Among 12 crystals of space group Cmmm that contain oxygen, one with a volume per atom of 14.1 Å³ is sought, within 0.5 Å³. The candidates are calculated one by one with PBE in the unnamed code. The mean atomic masses of all candidates are known in advance. They are shown below.

```
candidate,mean atomic mass (u)
Sn2TeO2,79.40
Ga2O,51.81
SnO,67.35
CdSn2O3,66.30
LiTaO2,54.97
Zn3CdO,64.91
SrTiO3,36.70
Mg2Te3O,74.57
Nb2Si2O,51.60
Ge3SnO8,38.72
Al4O,24.79
SrZr2SnO6,48.48
```

Earlier results for crystals of space group Cmmm that contain oxygen show a trend. Those with a higher mean atomic mass mostly have a larger volume per atom. This trend guides the choice of candidates.

For Ga2O, the first candidate, the volume per atom is 17.9 Å³. The result is above the target. The next candidate should have a lower mean atomic mass. That is Ge3SnO8, at 38.72 u, which gives 10.4 Å³. The last two results, joined by a straight line, suggest a mean atomic mass of about 45.18 u. SrZr2SnO6 is nearest among those left, at 48.48 u. It gives 14.2 Å³. This crystal meets the target. No further candidates were checked.